Our target is a lattice parameter b of 6.3122 Å for Ce4Cu2AuPd (Pmmm), with a tolerance of 0.0080 Å. The quantity to vary is the pressure. Calculations are done with MACE-MPA-0 in MACE 0.3.16. Only the settings 0, 1, 2, 3 and 4 GPa are available for the calculations.

A first calculation at 0 GPa yields 6.4115 Å. Physics helps here: pressure usually shortens the lattice parameters. The current value is too high. So we move to 1 GPa. Its result is 6.3567 Å. From the last two points, a straight line predicts the target at roughly 1.8 GPa. We choose 2 GPa, which is closest. The result is 6.3169 Å. This is within the tolerance. The search ends here.